# Screening crystals that contain tantalum for a chosen transverse speed of sound

Out of 13 crystals that contain tantalum, we want the one with a transverse speed of sound of 4.585 km/s, within 0.080 km/s. Candidates are calculated in turn with PET-OMat-S, using UPET 0.3.1. The table shows the mean nearest-neighbour distance of every candidate, taken from earlier calculations.

\begin{tabular}{lrr}
\hline
candidate & structure & mean nearest-neighbour distance (Å) \\
\hline
ZrTaCN & P3m1 & 2.27 \\
Zr3TaC4 & R-3m & 2.31 \\
MgTaPt2 & P4/mmm & 2.81 \\
HfTaRu4Si4 & P4/mmm & 2.47 \\
Ta4V6SiSn & P-3m1 & 2.61 \\
TaVN2 & P-6m2 & 2.14 \\
Ta3NbGe4Bi2Sb2 & I4mm & 2.80 \\
Ta2Nb2CN3 & P3m1 & 2.21 \\
TaIr3 & Cu3Au type & 2.77 \\
TaNiSi4 & R-3m & 2.37 \\
Ti2TaAlRu4 & P4/mmm & 2.67 \\
Hf2TaNb2CN4 & Cm & 2.18 \\
TaRe2 & I4/mmm & 2.74 \\
\hline
\end{tabular}

In earlier results for crystals that contain tantalum, the transverse speed of sound was mostly lower where the mean nearest-neighbour distance was larger. This tells us which candidate to try next.

First up is Ta2Nb2CN3, which gives 4.204 km/s. Since that is too low, we choose TaVN2, with a smaller mean nearest-neighbour distance of 2.14 Å, and obtain 4.519 km/s. That matches the target 4.585 km/s within the tolerance, so this is the crystal we wanted.